# Adjusting biaxial strain in the (0001) plane to reach a set volume per atom for Na2Be3S4 (P-6m2)

At which biaxial strain in the (0001) plane does the volume per atom of Na2Be3S4 (P-6m2) come to 20.06 Å³, within 0.06 Å³? This is determined by calculations with PET-OMat-S in UPET. Calculations are restricted to the settings -1.2, 0, +1.2 and +2.4 %.

At 0 %, the first calculation yields 20.41 Å³. Status: the value is too high. It is known that stretching a crystal usually gives it more volume. Setting −1.2 % lies on the side this indicates, and its result is 20.03 Å³. That meets the target of 20.06 Å³ within the set tolerance, so no further runs are needed. An interpolation between the runs places exactly 20.06 Å³ at about −1.11 %.